# The volume per atom of crystals of four elements and a search for a set value

Among 12 crystals of four elements, we look for one with a volume per atom of 12.8 Å³, to within 0.3 Å³. Candidates are calculated one after another with PBEsol in the unnamed code. Each candidate comes with its mean atomic mass, which is already known:

| candidate | structure | mean atomic mass (u) |
|---|---|---|
| Sr2ScNbO6 | C2/c | 40.9 |
| Si2Ge3SnN8 | Pm | 36.1 |
| LaNbSn2O6 | Fm-3m | 56.5 |
| Ni2GeO4F2 | Pnma | 32.4 |
| Co2CuAgSn4 | P2/m | 95.5 |
| Cr3RuCN3 | P3m1 | 38.9 |
| NaVSO2 | P4/mmm | 27.6 |
| Ni3Cu3SeS5 | P3m1 | 50.5 |
| ZrTi2WSi4 | I-4m2 | 60.4 |
| YScAl2O6 | I-42m | 28.4 |
| ZnCoPb2O4 | P4/mmm | 75.3 |
| ZnCd5Se3S3 | P3m1 | 80.0 |

The choice of candidate rests on a trend from earlier results for crystals of four elements. Those with a higher mean atomic mass mostly show a larger volume per atom. The first candidate is Si2Ge3SnN8, with a volume per atom of 12.4 Å³. This is too low, so the next candidate has a higher mean atomic mass: Cr3RuCN3, at 38.9 u. It gives 8.4 Å³. The rule of thumb fails for Cr3RuCN3, whose result moved away from the target. The mean atomic mass is therefore not the only thing that counts. To raise the result, we selected ZrTi2WSi4, whose mean atomic mass of 60.4 u was higher, and obtained 16.5 Å³. Joining the last two results by a straight line gives a mean atomic mass of about 50.6 u. Among those left, Ni3Cu3SeS5, at 50.5 u, is nearest. Its result is 15.7 Å³. Above the target: the next choice is Sr2ScNbO6, with a lower mean atomic mass of 40.9 u, giving 12.9 Å³. This is the crystal sought. It was found after five runs.